At which share of Se replaced by Te does the volume per atom of Zn2CdSe3 (P3m1) reach 25.6 Å³, within 0.3 Å³? Runs with PBE in VASP answer this. Only the settings 0, 33.3, 66.7 and 100 % are available for calculation, and no values in between can be run.

A first run at 33.3 % yields 27.6 Å³. Since the result is too high and a single run says nothing about direction, 100 % is tried next. The result is 31.7 Å³. A straight line through the last two runs reaches the target at about 1 %. The nearest available setting, 0 %, gives 25.6 Å³. This is within the tolerance. The search is complete after three runs.